The question here is at which biaxial strain in the (111) plane the band gap of MgO (rock salt) reaches 4.040 eV, within 0.030 eV. Calculations with PBEsol in FLEUR MaX-R8.1 are used to answer it. The structures used here come from an earlier relaxation with PBE. Calculations can be run only at the following settings: -1.6, -0.8, 0, +0.8 and +1.6 %.

Starting at 0 %, the calculation gives 4.401 eV. The value is too high, and a single run does not indicate the direction. A second run at +1.6 % therefore follows, and it gives 4.052 eV. This is within the tolerance, so the search ends here after two runs.